Screening of crystals of space group Pm for a target longitudinal speed of sound

Among 10 crystals of space group Pm, which one reaches a longitudinal speed of sound of 4.341 km/s within 0.100 km/s? r2SCAN calculations in the unnamed plane-wave code test one candidate at a time.

Known values of the mean atomic mass for all candidates:

| candidate | mean atomic mass (u) |
|---|---|
| Al3In3SbAs2P3 | 65.8 |
| Li6AsPO8 | 17.2 |
| Ga4Sb2AsP | 78.5 |
| Cr2Pd3Pt5 | 139.9 |
| Si7Pb | 50.5 |
| Si7Ge | 33.7 |
| Si7Sn | 39.4 |
| NiPt3Si4 | 94.5 |
| Gd3YSc4O12 | 46.6 |
| BaNa4SrCd2Sb4 | 85.7 |

Among crystals of space group Pm, a higher mean atomic mass has mostly gone with a lower longitudinal speed of sound in earlier results, and the search uses this as a guide.

The search starts with Gd3YSc4O12, which gives 6.896 km/s. Since the value lies above the target, NiPt3Si4 is chosen next for its higher mean atomic mass of 94.5 u. It yields 5.224 km/s. This is too high, so the next candidate has a higher mean atomic mass: Cr2Pd3Pt5, at 139.9 u. It gives 4.335 km/s. This is the crystal that was looked for, and the search stops here.